**The strain along [001] under uniaxial stress at which PbTiO3 (P4mm) reaches a target minimum direct gap**

For PbTiO3 (P4mm), we search for the strain along [001] under uniaxial stress that brings the minimum direct gap to 1.90 eV. A result within 0.01 eV counts as a match. The method is revTPSS, and the program is VASP 6.6.1. Only the following settings are possible for the runs: -1.5, -0.75, 0, +0.75 and +1.5 %.

The first result, at -0.75 %, is 1.83 eV. This is below the target. We cannot yet tell which way to move. A second run at +0.75 % gives 1.96 eV. The last two runs give a linear estimate of about +0.06 %. The nearest available setting is 0 %. It gives 1.90 eV. This result is within the tolerance. The search took three runs in total.

The next table shows every run in the order it was done.

\begin{tabular}{lr}
\hline
strain (\%) & minimum direct gap (eV) \\
\hline
-0.75 & 1.83 \\
0.75 & 1.96 \\
0 & 1.90 \\
\hline
\end{tabular}